Here we search for the biaxial strain in the (001) plane that gives CdO (rock salt) an in-plane stress of -1.8 GPa, within 0.3 GPa, using HSE06 in the unnamed code. Keep in mind that runs can be done at -1.6, -0.8, +0.8 and +1.6 % and nowhere in between.

At +1.6 %, the first result is 2.8 GPa.

The current value is too high. Since more stretching needs more tensile stress, we choose -0.8 %, and the result is -1.7 GPa. The result is within the tolerance, so no more runs are needed. The search took two runs.